The search described here concerns the pressure at which the minimum optical phonon frequency of AlBAs2 (P-4m2) attains 105.7 cm⁻¹, allowing a deviation of 0.5 cm⁻¹. It relies on calculations with PBEsol, run in Quantum ESPRESSO. Only the settings 0, 2, 4 and 6 GPa are accessible to calculation.

At 0 GPa, the first run produces a value of 115.8 cm⁻¹. Because the initial run employed an extreme setting and its result exceeded the target, the search can continue in one direction only. The setting 2 GPa is taken next and yields 112.7 cm⁻¹.

Drawing a straight line through the two most recent runs gives an estimate of about 6.5 GPa. Of the available settings, 6 GPa lies nearest, and the run there gives 105.7 cm⁻¹. The value falls within the accepted tolerance, which brings the search to an end after three runs.